We have 14 crystals that contain oxygen and want one whose formation energy is -1.493 eV/atom, give or take 0.100 eV/atom. The formation energy is calculated with optB88-vdW in VASP 6.6.1, one candidate at a time.

Earlier calculations already give the volume per atom of each candidate, listed below.

```
candidate           volume per atom (Å³)
AuBiO2 (P4mm)                      15.94
CuBiO2 (P4mm)                      14.56
MgSb2O6 (C2/m)                     12.60
NaBiO2 (P4mm)                      15.60
Zr2SO (P-6m2)                      15.11
Y6Al2O (Fm-3m)                     24.03
Ba2LuSbO6 (Fm-3m)                  14.87
Sr2TiSnO6 (P4/mbm)                 12.81
Ca2GaSbO6 (P4/mmm)                 12.13
ZrHfSO (P3m1)                      14.83
AgBiO2 (P4mm)                      15.63
Sr3GaO (Pm-3m)                     26.77
CaTiO3 (R3c)                       11.49
YAlO3 (P6_3/mmc)                   11.89
```

Earlier results for crystals that contain oxygen show that those with a larger volume per atom mostly have a higher formation energy. We use this to guide the choice. First up is Zr2SO, with a formation energy of -2.153 eV/atom. To bring the value up to the target, we chose a crystal with a larger volume per atom, namely AgBiO2 at 15.63 Å³. The result is -0.771 eV/atom. The result is above the target, so the next pick has a smaller volume per atom. That is NaBiO2, with 15.60 Å³, and it gives -1.434 eV/atom. That matches the target of -1.493 eV/atom, so this crystal is our answer and the search is done.